# Matching a set longitudinal speed of sound within a group of crystals of space group Fmmm

This search covers 11 crystals of space group Fmmm. The goal is a longitudinal speed of sound of 7.087 km/s, within 0.080 km/s. Candidates are calculated one at a time with PET-OMat-S in UPET 0.3.1. We start from known values. The table shows the mean nearest-neighbour distance of each candidate, taken from earlier calculations.

```
candidate     mean nearest-neighbour distance (Å)
CoRuB                                       2.229
TaW4                                        2.752
Mn2Fe3                                      2.428
Fe2Pd                                       2.613
Hf3Co4Ni2Si6                                2.366
ScAlIn2N4                                   2.189
Ta2WMo2                                     2.742
MnFe3Co2Ni2                                 2.473
YScIn2N4                                    2.322
Ta6W                                        2.821
W4Mo3                                       2.747
```

Among crystals of space group Fmmm, a larger mean nearest-neighbour distance mostly goes with a lower longitudinal speed of sound. This is known from earlier results. It guides the choice of candidates. We begin with Fe2Pd, which gives 4.404 km/s. This is too low. So we pick a crystal with a smaller mean nearest-neighbour distance: ScAlIn2N4, with 2.189 Å. It gives 7.059 km/s. The tolerance is met. We have found the crystal we were looking for.